### Finding a suitable minimum direct gap among films that contain selenium

The aim is to find, among 13 films that contain selenium, a crystal with a minimum direct gap of 0.7 eV, allowing 0.1 eV. Calculations with PBEsol in VASP are done for one candidate after another.

As a starting point, the following table gives the mean nearest-neighbour distance of each candidate, taken from earlier calculations.

| candidate | crystal structure | film | mean nearest-neighbour distance (Å) |
|---|---|---|---|
| NaBiSe2(11-20) | R3m | 4.9 Å | 2.6710 |
| Cd5TeSe2S2(100) | Imm2 | 8.6 Å | 2.5476 |
| Sn4PbSe5(100) | I4/mmm | 8.5 Å | 2.7885 |
| CdSe2O5(001) | C2/c | 7.8 Å | 1.7724 |
| Pb3TeSe2(110) | P2/m | 11.4 Å | 2.9178 |
| MgZnSe2(11-20) | P3m1 | 6.1 Å | 2.4321 |
| Zn5SeS4(010) | Cm | 5.7 Å | 2.2813 |
| Zn4CdSe4S(100) | Imm2 | 8.0 Å | 2.3727 |
| ZnCdSe2(11-20) | P3m1 | 8.3 Å | 2.4531 |
| ZnHgSeS(11-20) | R3m | 4.0 Å | 2.3461 |
| ZnSe(10-10) | P6_3mc | 3.5 Å | 2.3640 |
| In2Se3(110) | Imm2 | 3.9 Å | 2.5136 |
| Sn2Pb3Te3Se2(010) | Imm2 | 9.4 Å | 2.9895 |

Within films that contain selenium, earlier results link a larger mean nearest-neighbour distance to a smaller minimum direct gap in most cases, which offers a guide for the search.

The first candidate is NaBiSe2(11-20), and its minimum direct gap comes out as 1.5 eV.

Being above the target, this result leads us to Sn2Pb3Te3Se2(010), which has a larger mean nearest-neighbour distance of 2.9895 Å. The calculation returns 0.5 eV.

A straight line through the last two results puts the target at a mean nearest-neighbour distance of about 2.9258 Å. Among the remaining candidates, Pb3TeSe2(110) comes nearest, at 2.9178 Å, and it gives 0.4 eV.

The value for Pb3TeSe2(110) went away from the target rather than toward it. Clearly the mean nearest-neighbour distance is not the whole story, and the search continues. Since the value is too low, we move to a crystal with a smaller mean nearest-neighbour distance, namely Sn4PbSe5(100) at 2.7885 Å. Its result is 0.7 eV.

That crystal meets the target within the tolerance, so the search concludes here, having taken four runs.